# Which of the crystals of space group Amm2 that contain oxygen meets a target effective electron mass

Here we search 12 crystals of space group Amm2 that contain oxygen for an effective electron mass of 0.39 mₑ, to within 0.03 mₑ. Each candidate is calculated in turn with PBEsol, using CP2K. Structure relaxation was done separately, with r2SCAN, ahead of the calculations reported here.

Earlier calculations already give the minimum direct gap of each candidate:

```
candidate   minimum direct gap (eV)
Hf4ZnCdO10                      3.6
BaSn2PbO6                       1.6
KHf2AsO6                        3.7
KYHf2O6                         4.4
TaPb2BiO6                       1.9
BaHf2PbO6                       3.9
PbZrO3                          2.8
KLaHf2O6                        3.7
ZnCdGe4O10                      1.8
ZnCdSi4O10                      3.3
ZrHf3O8                         4.6
ZrSiPb2O6                       2.1
```

The choice is guided by a trend seen earlier for crystals of space group Amm2 that contain oxygen: those with a larger minimum direct gap tend to have a larger effective electron mass.

The first candidate is ZrSiPb2O6, with an effective electron mass of 0.28 mₑ. The result is below the target. Moving to a larger minimum direct gap, we try PbZrO3 (2.8 eV), which gives 0.33 mₑ. Using a linear estimate, a minimum direct gap of about 3.6 eV should hit the target. The best match left is Hf4ZnCdO10, with 3.6 eV, and its result is 0.50 mₑ. A straight line through the last two results puts the target at a minimum direct gap of about 3.1 eV. Of the crystals left, ZnCdSi4O10 comes nearest, at 3.3 eV, and gives 0.41 mₑ. This crystal meets the target, so the search is done.